Setting the mean nearest-neighbour distance of Fe2CoNi (Cm) by pressure

I ran EAM in LAMMPS to find the pressure at which Fe2CoNi (Cm) reaches a mean nearest-neighbour distance of 2.4949 Å. The tolerance was 0.0030 Å. The runs are limited to 0, 2.5, 5 and 10 GPa.

I started at 5 GPa. That gives 2.4830 Å.

Right now the value is too low. Since pressure usually brings the atoms closer together, I moved to 0 GPa. The value there is 2.5097 Å.

From the last two runs, a linear estimate gives about 2.8 GPa. The closest available choice is 2.5 GPa. The result there is 2.4968 Å.

That is close enough to the target of 2.4949 Å, and I stopped there.

This table gives each run in the order I made it.

```json
[
  {"pressure (GPa)": 5, "mean nearest-neighbour distance (Å)": 2.4830},
  {"pressure (GPa)": 0, "mean nearest-neighbour distance (Å)": 2.5097},
  {"pressure (GPa)": 2.5, "mean nearest-neighbour distance (Å)": 2.4968}
]
```